The task is to find which of 13 crystals that contain gold has a density of 4.56 g/cm³, within 0.40 g/cm³. We calculate the density for one candidate at a time with r2SCAN in VASP. For every candidate, the mean atomic mass is known beforehand and listed here.

| candidate | mean atomic mass (u) |
|---|---|
| Au3Sn (Fm-3m) | 177.41 |
| Cs2AgAuBr3Cl3 (Fmm2) | 91.67 |
| LaAlAu (P6_3/mmc) | 120.95 |
| RbAu5 (P6/mmm) | 178.39 |
| Au2SiPbS4 (I222) | 94.68 |
| Au12Sn3Sb (Pmm2) | 177.60 |
| Au12Sn3Sb (Fmm2) | 177.60 |
| Rb3AuO (Pm-3m) | 93.87 |
| Cu2AuBi (F-43m) | 133.26 |
| ScAuF4 (R-3m) | 52.99 |
| InAuBi (P4/nmm) | 173.59 |
| BaAu2O2 (I4_1/amd) | 112.65 |
| Cs3AuS (P6_3/mmc) | 125.55 |

Within crystals that contain gold, earlier results link the two properties. Crystals with a higher mean atomic mass mostly have a higher density, and we pick the next candidate with this in mind.

1. The search begins with LaAlAu. Its density is 8.23 g/cm³.
2. The value is above the target, so we go to a lower mean atomic mass. Rb3AuO, with 93.87 u, gives 4.64 g/cm³.

This is the one we were looking for, found after two runs.